The task is to find which of 14 crystals of space group I4_1md has a band gap of 2.789 eV, within 0.200 eV. The band gap is calculated for one candidate at a time, with HSE06 in VASP. The crystal structures were relaxed beforehand with r2SCAN. The table below gives the known mean atomic mass of each candidate.

| candidate | mean atomic mass (u) |
|---|---|
| TaP | 106 |
| WAs | 129 |
| Al2S3 | 30 |
| Ga2TeSe2 | 85 |
| HfSiO4 | 45 |
| TiSiO4 | 23 |
| VS | 42 |
| NbP | 62 |
| ScTaO4 | 48 |
| MoAs | 85 |
| TaVO4 | 49 |
| MoPbO4 | 61 |
| TaS | 107 |
| NiAsO4 | 33 |

Earlier results cover crystals of space group I4_1md. In them, a smaller band gap usually accompanies a higher mean atomic mass. That trend guides which candidate comes next.

The search starts with ScTaO4. The result is 4.773 eV. That is too high. The next candidate has a higher mean atomic mass. It is Ga2TeSe2, with a mean atomic mass of 85 u. It gives 2.621 eV. The match is found. The search ends here, after two runs.